Among 10 crystals that contain bismuth, we look for one with a formation energy of -0.60 eV/atom within 0.04 eV/atom. The formation energy is calculated for one candidate at a time with PBE+D3(BJ) in GPAW. The mean atomic mass of each candidate is already known and is listed below.

| candidate | structure | mean atomic mass (u) |
|---|---|---|
| Bi2Sb2Te3S3 | C2/m | 114 |
| Bi2Sb4Te6Se3 | C2/m | 127 |
| RuBiO3 | R-3 | 72 |
| GaBiTeSe2 | R3m | 113 |
| BiSBr | Pnma | 107 |
| Nb2Bi2TeSe7 | Pm | 107 |
| Ta2AlBiSe8 | P2 | 102 |
| Bi2S3 | C2/m | 103 |
| AlBiO3 | R3c | 57 |
| LiBiSCl2 | Cmcm | 64 |

Earlier results are available for crystals that contain bismuth. They show that the formation energy mostly rises with the mean atomic mass, so a higher mean atomic mass points to a higher formation energy. This guides the selection.

The search starts with RuBiO3, which gives -0.89 eV/atom. The value lies below the target. The next choice is Ta2AlBiSe8, with a higher mean atomic mass of 102 u. It gives -0.59 eV/atom. This crystal is the one that was sought. Its value matches the target of -0.60 eV/atom within the tolerance.